The question addressed was which of 11 crystals that contain zirconium attains an elastic constant C33 of 429.1 GPa, within 10.0 GPa. The elastic constant C33 was calculated successively for single candidates, using PET-OMAD-S with UPET 0.3.1.

The table below gives the formation energy of each candidate, as obtained in earlier calculations.

<table>
<tr><th>candidate</th><th>structure</th><th>formation energy (eV/atom)</th></tr>
<tr><td>MgZrH6</td><td>R-3m</td><td>-0.28</td></tr>
<tr><td>ZrSi4Ge5</td><td>I-4m2</td><td>0.13</td></tr>
<tr><td>ZrSiGeC</td><td>P3m1</td><td>-0.11</td></tr>
<tr><td>Zr2Ge2SeS</td><td>P4mm</td><td>-1.20</td></tr>
<tr><td>Zr2Nb2CN3</td><td>P4mm</td><td>-1.43</td></tr>
<tr><td>Zr2Al3Tl3</td><td>P-4m2</td><td>-0.13</td></tr>
<tr><td>ZrTiSi2</td><td>P-6m2</td><td>-0.71</td></tr>
<tr><td>ZrTiC2</td><td>P4/mmm</td><td>-0.83</td></tr>
<tr><td>Zr3PC</td><td>R3c</td><td>-0.90</td></tr>
<tr><td>ZrNb2CN2</td><td>P3m1</td><td>-1.21</td></tr>
<tr><td>ZrTiC2</td><td>P-6m2</td><td>-0.77</td></tr>
</table>

For crystals that contain zirconium, it was found earlier that the elastic constant C33 is mostly lower where the formation energy is higher. This trend is used in selecting candidates.

Zr2Ge2SeS was calculated first, yielding an elastic constant C33 of 195.6 GPa. Since the last result was too low, a candidate with a lower formation energy was taken. For Zr2Nb2CN3 (-1.43 eV/atom), 506.9 GPa was obtained. A linear estimate from the last two results placed the target at a formation energy of about -1.37 eV/atom. The nearest candidate left was ZrNb2CN2 (-1.21 eV/atom), which gave 381.9 GPa. The search was ended without a match. From the results obtained so far and the rule by which the search was guided, the formation energy of the wanted crystal is expected to lie between -1.43 eV/atom and -1.21 eV/atom, but none of the untried candidates falls in that interval. The closest result was obtained for ZrNb2CN2, with 381.9 GPa.